## Tuning Zr3O (R-3c) to a set lattice parameter c through the share of Zr replaced by Hf

Search for Zr3O (R-3c): at what share of Zr replaced by Hf is the lattice parameter c equal to 15.179 Å, within 0.010 Å? Each run is a PBEsol calculation in VASP 6.6.1. Runs are available only at 0, 33.3, 50, 83.3 and 100 %.

The first run is at 0 %. It gives 15.454 Å. The first run used the setting at the end of the range, and its value was too high. Only settings on one side remain. The next run uses 50 % and gives 15.326 Å.

The last step moved toward the target but stopped short. A run further on, at 83.3 %, gives 15.232 Å. That step was too small. The next run goes further, to 100 %. It gives 15.183 Å. This meets the target of 15.179 Å. No further runs.